This section looks for the strain along [11-20] under uniaxial stress that gives LuYO3 (R3c) a mean nearest-neighbour distance of 2.1887 Å, allowing a tolerance of 0.0005 Å. The calculations were carried out with PET-MAD-S 1.6+D3(BJ) in UPET 0.3.1. Only a fixed set of settings was available for the calculations, namely -1.5, -0.75, 0, +0.75 and +1.5 %, so the answer has to be one of these.

At 0 %, the first calculation gives 2.1858 Å. It is known that stretching a crystal usually moves its atoms apart. As the result up to this point was too low, this pointed towards +0.75 %, which gave 2.1878 Å.

Moving in the same direction but further, to +1.5 %, gives 2.1901 Å. The search found no setting within the tolerance. The results for +0.75 % and +1.5 %, which are neighbours, lie on either side of the target of 2.1887 Å. Of these, +0.75 % is closer, with 2.1878 Å. By linear interpolation, the target would be reached at about +1.04 %.

The table below lists all of the runs described above, in the order in which they were carried out.

```
strain (%)  mean nearest-neighbour distance (Å)
0                                        2.1858
0.75                                     2.1878
1.5                                      2.1901
```